Among 11 crystals that contain calcium, we seek one with a band gap of 5.294 eV to within 0.200 eV, calculating the band gap with r2SCAN in VASP for one candidate at a time.

The table below lists the previously known mean atomic mass of each candidate.

| candidate | structure | mean atomic mass (u) |
|---|---|---|
| Ca3AsPO8 | R3m | 27 |
| CaIn2 | P6_3/mmc | 90 |
| CaHf2PbO6 | P4/mmm | 70 |
| Ca2HfSe4 | I4/mmm | 82 |
| CaHF | half-Heusler | 20 |
| CaSi2O5 | C2/c | 22 |
| CaF2 | Pnma | 26 |
| Ca3PbSe4 | Pmmm | 80 |
| Ca2FeClO3 | P4/nmm | 31 |
| BaCaPd4Bi4 | I4/mmm | 144 |
| Ca2TeSe | R-3m | 72 |

Among crystals that contain calcium, previous calculations show that a higher mean atomic mass generally accompanies a smaller band gap. The selection is informed by this correlation. For the first candidate, CaSi2O5, the calculated band gap is 5.797 eV. As this exceeds the target, a crystal with a higher mean atomic mass is chosen next: Ca3AsPO8, with 27 u, which gives 5.349 eV. The target is reproduced within the tolerance, and this crystal is accordingly selected.